I want to know at what share of Ge replaced by Si the effective hole mass of ZnGeP2 (P-4m2) comes to 0.233 mₑ, within 0.006 mₑ, and I determine this from r2SCAN-L calculations run in VASP 6.6.1. Before these calculations, all structures had been relaxed with HSE06. The settings open to me are 0, 33.3, 66.7 and 100 %. Nothing in between can be run.

The first run, at 100 %, gives 0.307 mₑ.

The first run was at the end of the setting range, and its value was too high. With only one direction left, I moved to 33.3 %, which gave 0.237 mₑ. That is close enough. The answer is 33.3 %, with 0.237 mₑ, found in two runs.